The mean nearest-neighbour distance of InAlN2 (P-4m2) is to be brought to 1.953 Å, within 0.001 Å, by choosing the pressure. PET-MAD-S 1.6 calculations in UPET 0.3.1 are used. Calculations are available only at 0, 1.5, 3 and 6 GPa.

The search starts at 1.5 GPa. This gives 1.969 Å. So far the value was too high. The search moved to 6 GPa because pressure usually brings the atoms closer together. This run gave 1.953 Å. The result lies within the tolerance. No further runs were needed.